Using VASP 6.6.1 with PBEsol, we calculate the formation energy of 12 crystals that contain vanadium, one at a time, until one reaches -0.5757 eV/atom within 0.0700 eV/atom.

For all candidates, the mean atomic mass is known in advance:

```
candidate	structure	mean atomic mass (u)
V2AsPO8	I-4	28
V2AlGaO6	R3	29
TiTaVC3	Imm2	53
Zr2Ti2VN5	Imm2	40
VPt2Si3	Pmc2_1	88
NbVSi2	Immm	50
VMn	CsCl type	53
Nb7V	P2/m	88
VNiSiGe	Pmn2_1	53
V2Zn5Pt	C222	78
ZrV2CN2	P3m1	39
ZrTi2VSi6Ge2	C222	46
```

Among crystals that contain vanadium, a higher mean atomic mass has mostly gone with a higher formation energy in earlier results. We use this to pick candidates. The first candidate is VNiSiGe, with a formation energy of -0.2428 eV/atom. The value is above the target. The next candidate should have a lower mean atomic mass. ZrTi2VSi6Ge2 has 46 u, and it gives -0.5590 eV/atom. This crystal fits the search, and no further candidates need to be checked.